Which of these 12 crystals of space group Fm-3m has a Debye temperature of 534 K, within 20 K? To find out, I calculate the Debye temperature for one candidate at a time with SevenNet-0 in SevenNet. We already know the mean atomic mass of all the candidates. They are listed here:

| candidate | mean atomic mass (u) |
|---|---|
| TiSnPb2O6 | 67.70 |
| Ba6SnPbO2 | 118.19 |
| CaNb2O6 | 35.76 |
| CaSb2O6 | 42.18 |
| In6IrSi2O8 | 62.66 |
| Ca6Ge2SO | 43.38 |
| CaV2O6 | 26.44 |
| RbLi2BiI6 | 106.97 |
| MnW3 | 151.61 |
| Ca6SnO8 | 32.48 |
| K2TaSbO6 | 47.69 |
| BaSrZr2O6 | 50.34 |

Among crystals of space group Fm-3m, a higher mean atomic mass has mostly gone with a lower Debye temperature in earlier results. That helped decide which candidate to try.

I started with CaSb2O6, which gave 615 K. Too high, so the search moved to a higher mean atomic mass. The next candidate, In6IrSi2O8 with 62.66 u, gave 244 K. Drawing a straight line through the last two results, the target should lie near a mean atomic mass of 46.65 u. The closest remaining candidate is K2TaSbO6 (47.69 u), which gave 584 K. A straight line through the last two results puts the target at a mean atomic mass of about 49.89 u. Of the candidates left, BaSrZr2O6 comes nearest, at 50.34 u, and it gave 532 K. That matches the target of 534 K within the tolerance, so this is the crystal I was looking for. It took four runs to find it.